Calculations with TASK in GPAW 26.7.0 determine at which pressure the minimum direct gap of CS2 (rutile) reaches 3.98 eV, to within 0.03 eV. Before these calculations, all structures had been relaxed with HSE06+D3. The accessible settings are limited to 0, 0.5, 1 and 2 GPa.

At 2 GPa, the first run yields 3.33 eV. Since the first run sat at the edge of the available settings and fell short of the target, the search can move in one direction only. 0.5 GPa comes next and yields 3.71 eV. A straight line through the last two runs reaches the target at about -0.57 GPa. The nearest available setting, 0 GPa, gives 3.96 eV. That result meets the target of 3.98 eV within the tolerance. The search stops after three runs.